Screening crystals that contain tellurium for a target density

My aim is a crystal among 13 crystals that contain tellurium with a density of 5.8 g/cm³, give or take 0.1 g/cm³. I run PBEsol calculations in VASP 6.6.1 for one candidate after another.

For every candidate I already have the mean atomic mass, given in this table.

```
candidate      structure  mean atomic mass (u)
Mg4TeSeS2          P-4m2                    46
Ge2PbTe2Se          P3m1                   114
ZnCd3TeS3            R3m                    78
Zn2HgTe2Se          Imm2                   111
Cd2Hg4Sn2Te7S     I4/mmm                   137
Cd2SnTeSe2          Imm2                   105
InTe3                R3m                   124
ZnCu2SiTe4         I-42m                    91
Cd6Te5Se              Cm                   116
Pb6Te2SeS3          C2/m                   139
BaSrGa4Te8            C2                   109
Au4TeSe5            I4/m                   131
MgZn5TeSe3S2          Pm                    65
```

Earlier results for crystals that contain tellurium show that those with a higher mean atomic mass mostly have a higher density, and I used this to guide my choice. First I calculated Cd2Hg4Sn2Te7S, and the density is 8.4 g/cm³. The value is above the target. I therefore chose Cd2SnTeSe2, with its lower mean atomic mass of 105 u, and got 6.9 g/cm³. Drawing a straight line through the two latest results suggests a mean atomic mass of roughly 82 u. The closest remaining crystal is ZnCd3TeS3, at 78 u, which yields 5.1 g/cm³. From a linear estimate over the last two runs, the mean atomic mass should be about 88 u. The closest remaining candidate is ZnCu2SiTe4 at 91 u, which gives 5.8 g/cm³. This is the crystal I was looking for, so the search ends after four runs.